Target volume per atom for TiTaMo2 (Imm2): search over biaxial strain in the (100) plane

The aim is to find the biaxial strain in the (100) plane at which the volume per atom of TiTaMo2 (Imm2) reaches 16.93 Å³, within 0.03 Å³. This is determined by calculations with EAM in LAMMPS. Runs can be performed at 0, +1, +2 and +3 %, and at no other setting.

Starting at 0 %, the calculation returns 16.58 Å³. It is known that stretching a crystal usually gives it more volume. As the value was too low, the search moved to +2 %, and the result was 16.92 Å³. With 16.92 Å³ at +2 %, the target of 16.93 Å³ is met. In total, two runs were made.